Candidates: 13 films with (100) faces. Wanted: a minimum direct gap of 2.39 eV, allowing 0.10 eV. Each is calculated in turn with PBE in the unnamed plane-wave code. From previous calculations, the mean nearest-neighbour distance of each candidate is as follows.

```
candidate	crystal structure	film	mean nearest-neighbour distance (Å)
LaAgSO(100)	P4/nmm	4.1 Å	2.3849
MgCd3HgTe5(100)	Imm2	4.7 Å	2.7763
Sr2TiSnO6(100)	I4/m	11.3 Å	2.0577
SiGe2Pb(100)	Pmn2_1	8.4 Å	2.5120
ZrHfO4(100)	P2_1	10.2 Å	2.0446
GaIn2As2N(100)	Imm2	7.8 Å	2.2037
ZrO2(100)	P4_2/nmc	16.3 Å	2.0592
Sc4Se2SO3(100)	C2	4.4 Å	2.1696
Sc2GeTe3Se(100)	Imm2	14.5 Å	2.7303
SrTiO3(100)	I4/mcm	8.3 Å	2.0099
CdSO4(100)	Pmn2_1	9.9 Å	1.6215
SrCaTi2O6(100)	I-42m	8.2 Å	1.9965
SnPb4S5(100)	I4/mmm	8.5 Å	2.7370
```

For films with (100) faces, a larger mean nearest-neighbour distance has mostly gone with a smaller minimum direct gap in earlier results. This guides the choice here. First candidate: MgCd3HgTe5(100), minimum direct gap 1.61 eV. Since the last result is too low, tried SiGe2Pb(100) (a smaller mean nearest-neighbour distance, 2.5120 Å) and got 0.33 eV. SiGe2Pb(100) breaks the rule of thumb, moving away from the target. So the mean nearest-neighbour distance does not settle the matter by itself. Carrying on. Going to a smaller mean nearest-neighbour distance because the value is too low: SrCaTi2O6(100), mean nearest-neighbour distance 1.9965 Å, result 2.43 eV. This crystal meets the target of 2.39 eV. Search ended after three runs.